The exercise asked which of 9 crystals that contain tin had an elastic constant C12 of 40.01 GPa, within 3.00 GPa. The elastic constant C12 was calculated with PBEsol in GPAW, one candidate at a time.

From earlier calculations, the mean nearest-neighbour distance was available for all candidates, as shown here.

\begin{tabular}{lr}
\hline
candidate & mean nearest-neighbour distance (Å) \\
\hline
SnPb3Te3Se (P4/mmm) & 3.10 \\
Li2AuSn (F-43m) & 2.79 \\
CoNiSn2 (P4/mmm) & 2.69 \\
SnC (rock salt) & 2.37 \\
Na2CdSnTe4 (I-42m) & 2.95 \\
LiCdPtSn (F-43m) & 2.81 \\
Si3SnC4 (P3m1) & 1.91 \\
CsSnI3 (cubic perovskite) & 3.33 \\
ScAuSn (half-Heusler) & 2.78 \\
\hline
\end{tabular}

For crystals that contain tin, earlier results indicated that a larger mean nearest-neighbour distance mostly went with a lower elastic constant C12. We used this to choose among the candidates.

1. For the first candidate, CsSnI3, the calculation gave 4.75 GPa.
2. The value lay below the target, so the search moved to a smaller mean nearest-neighbour distance. For Na2CdSnTe4, with 2.95 Å, the calculation gave 26.44 GPa.
3. The linear estimate from the last two runs was a mean nearest-neighbour distance of about 2.71 Å. Among the crystals left, CoNiSn2, at 2.69 Å, was nearest, and its calculation gave 123.19 GPa.
4. Drawing a straight line through the last two results, we estimated that the target lay at a mean nearest-neighbour distance of about 2.91 Å. The closest remaining candidate was LiCdPtSn (2.81 Å), which gave 92.72 GPa.

After four runs, the search was stopped. The results gathered and the guiding rule placed the mean nearest-neighbour distance of the wanted crystal between 2.81 Å and 2.95 Å, but no remaining candidate had a value there. Of the crystals computed, Na2CdSnTe4 came closest, with 26.44 GPa.